The aim is to find which of 12 crystals that contain barium has a band gap of 4.6 eV, to within 0.1 eV. The band gap is calculated for one candidate at a time with HSE06 in VASP. Each structure had already been relaxed with PBEsol, and these calculations were performed on the resulting geometries. Each candidate's mean atomic mass is known beforehand and is given in the table below.

```
candidate               mean atomic mass (u)
Ba2SrCaTi4O12 (I4/mmm)                  39.3
BaZr2SnO6 (Amm2)                        53.4
Ba3PbO (Pm-3m)                         127.0
BaCa2As2 (Cmc2_1)                       73.5
Ba3HfTi2O9 (P4/mmm)                     55.3
BaZrAl2O6 (R32)                         37.9
Ba3Mn2O8 (R-3m)                         50.0
Ba2ScTaO6 (Fm-3m)                       59.7
Ba2TaAlO6 (Fm-3m)                       57.9
BaSn2PbO6 (P4/mmm)                      67.8
BaSr3Mg2P3Cl3 (Cm)                      54.0
Ba2TeSe (P4/mmm)                       120.3
```

The choice is guided by earlier results for crystals that contain barium, in which a higher mean atomic mass usually accompanies a smaller band gap. The first candidate is Ba2SrCaTi4O12, whose band gap comes out at 3.2 eV. The result lies below the target. The next choice, BaZrAl2O6, has a lower mean atomic mass of 37.9 u and gives 4.6 eV. That matches the target of 4.6 eV to within tolerance, so this crystal is the one sought, found after two runs.